# Choosing from crystals that contain aluminium on the basis of longitudinal speed of sound

The task is to find, among 13 crystals that contain aluminium, one with a longitudinal speed of sound of 5.236 km/s to within 0.200 km/s. Candidates are calculated one by one with PET-OMAD-S in UPET 0.3.1. The candidates and their known mean atomic masses are listed here.

<table>
<tr><th>candidate</th><th>mean atomic mass (u)</th></tr>
<tr><td>LiScAl6 (Fm-3m)</td><td>27</td></tr>
<tr><td>LiAlS2 (I-42d)</td><td>25</td></tr>
<tr><td>YAl2 (cubic Laves)</td><td>48</td></tr>
<tr><td>Al2GaN3 (I4/mmm)</td><td>28</td></tr>
<tr><td>NaMg2AlTe4 (I-42m)</td><td>76</td></tr>
<tr><td>La4AlAgSn2 (C2/m)</td><td>116</td></tr>
<tr><td>AlIn3Sb4 (I-42m)</td><td>107</td></tr>
<tr><td>Al3Ga6In2SbP12 (C2)</td><td>51</td></tr>
<tr><td>Al2AsP (P-4m2)</td><td>40</td></tr>
<tr><td>AlIn4Sb5 (I-4m2)</td><td>110</td></tr>
<tr><td>InAlN2 (P4/nmm)</td><td>42</td></tr>
<tr><td>AlCuAgPt (P4/mmm)</td><td>98</td></tr>
<tr><td>ScAlO3 (R3c)</td><td>24</td></tr>
</table>

For crystals that contain aluminium, earlier calculations indicate that the longitudinal speed of sound is mostly lower where the mean atomic mass is higher. The selection of candidates follows this trend.

1. The search begins with NaMg2AlTe4, which gives 3.370 km/s.
2. The result falls short of the target. The next candidate is therefore InAlN2, whose mean atomic mass is lower at 42 u, and it yields 7.375 km/s.
3. A linear estimate from the last two results places the target near a mean atomic mass of 60 u. The closest remaining candidate is Al3Ga6In2SbP12, at 51 u, which yields 5.237 km/s.

The result falls within the tolerance of the target, so this is the crystal being sought.